The aim is the biaxial strain in the (001) plane that brings the volume per atom of BaBiO3 (C2/m) to 16.764 Å³ within 0.050 Å³. The calculations use PBEsol in VASP 6.6.1. Calculations are available only at -1.5, 0, +1.5 and +3 %.

A first run at +3 % returns 16.912 Å³. It is known that stretching a crystal usually gives it more volume. As the result was too high, the search moved to 0 % and obtained 16.385 Å³.

A straight line through the two most recent points meets the target near +2.2 %. The run at +1.5 %, the nearest possible setting, yields 16.643 Å³. The search ends unsuccessfully: +1.5 % and +3 % are neighbours whose results enclose 16.764 Å³, yet both miss the tolerance. Interpolating linearly gives about +2.2 %. Of the two, +1.5 % is closer, at 16.643 Å³.